This search covers 17 crystals that contain cadmium. The target is a mean nearest-neighbour distance of 1.98 Å, within 0.05 Å. We run optPBE-vdW in VASP 6.6.1 for one candidate at a time. The mean atomic mass of each candidate is already known. It is listed below.

| candidate | structure | mean atomic mass (u) |
|---|---|---|
| CdO | rock salt | 64 |
| Mg5CdTe6 | P31m | 83 |
| La2MnCdO6 | R-3 | 54 |
| CdSiN2 | R-3m | 42 |
| MgBe4CdTe6 | P3 | 78 |
| ZnCdTe2 | P3m1 | 108 |
| ZnCd5Se6 | C2 | 92 |
| CdCN2 | R-3m | 38 |
| MgCdSe2 | R3m | 74 |
| CdGeN2 | R-3m | 53 |
| Mg3Be2CdTe6 | Cm | 81 |
| Zn2CdSe3 | I2_12_12_1 | 80 |
| CdGeO3 | R-3 | 47 |
| CdO | CsCl type | 64 |
| CdSe | P6_222 | 96 |
| MnCdO3 | I4/mcm | 43 |
| ZnCd2C3N6 | C2/m | 34 |

We use a trend from earlier results. In crystals that contain cadmium, a higher mean atomic mass usually comes with a larger mean nearest-neighbour distance.

The first candidate is MgCdSe2. The calculation gives 2.63 Å. The result is too high, so we go to a lower mean atomic mass. The next candidate is CdSiN2 (mean atomic mass 42 u). We get 1.82 Å. The linear estimate for the mean atomic mass is about 48 u. No crystal left matches it exactly. CdGeO3 comes closest with 47 u and gives 1.98 Å. CdGeO3 meets the target with 1.98 Å. We needed three runs in total.